Consider FeCoSi4 (R-3m). Calculations with PBEsol in VASP 6.6.1 are used to find the biaxial strain in the (0001) plane at which its in-plane stress equals 6.54 GPa, to within 0.60 GPa. We are restricted to the settings -2.4, -1.2, +1.2 and +2.4 %, and no other runs can be performed.

The first run, at +1.2 %, gives 3.30 GPa. At this stage the value is too low. It is known that more stretching needs more tensile stress, and so the setting +2.4 % should bring the value closer to the target. The run gives 6.80 GPa.

This is within the tolerance of the target, so the search ends here. To hit 6.54 GPa exactly, interpolation between the runs suggests a setting of about +2.31 %.